Worked example: tuning the density of Si3GeO8 (C2/m) through the biaxial strain in the (100) plane

Using VASP 6.6.1 and PBEsol, we search for the biaxial strain in the (100) plane at which Si3GeO8 (C2/m) reaches a density of 4.86 g/cm³ within 0.01 g/cm³. Calculations are available only at the following settings: -1.5, -0.75, 0, +0.75 and +1.5 %.

The first run, at 0 %, gives 4.79 g/cm³. The value so far is too low. Because stretching a crystal usually lowers its density, the next setting should lie on the side this indicates, so we try -1.5 %. It gives 4.86 g/cm³. This is within the tolerance, so the search ends.